Among 13 crystals that contain molybdenum, one with a maximum zone-centre phonon frequency without LO shift of 347.26 cm⁻¹ to within 20.00 cm⁻¹ was sought. Candidates were calculated one at a time with PET-MAD-S 1.6+D3(BJ) in UPET.

Listed below is the volume per atom for each candidate, as known from earlier calculations.

```
candidate	volume per atom (Å³)
W2Mo2TeSe7 (P3m1)	21.3
Mo4TeSe4S3 (Cm)	20.2
MoAsF (R3m)	16.2
ZnMoN2 (P6_3/mmc)	9.6
NbReMo2S8 (Imm2)	18.1
MoTeS (R3m)	20.7
WMoTeS3 (P3m1)	19.5
MoSeS (P-6m2)	19.1
MoPBr (P6_3mc)	19.4
WMoTeS3 (Cm)	19.7
WMo3Se2S6 (Pmm2)	18.5
CdMoTeO6 (P-42_1m)	13.8
WMoTe2Se2 (Pmn2_1)	23.3
```

Earlier results for crystals that contain molybdenum show that those with a larger volume per atom mostly have a lower maximum zone-centre phonon frequency without LO shift. This trend guided the choice of candidates. To begin, WMoTe2Se2 is taken, giving a maximum zone-centre phonon frequency without LO shift of 289.54 cm⁻¹. Since the value is below the target, the next choice is MoTeS, whose volume per atom is smaller at 20.7 Å³. The result is 389.75 cm⁻¹. The linear estimate based on the last two results is a volume per atom of about 21.8 Å³. Of the candidates not yet calculated, W2Mo2TeSe7 (21.3 Å³) lies nearest and yields 352.49 cm⁻¹. Because this result lies within the tolerance, this crystal is the one sought, identified after three runs.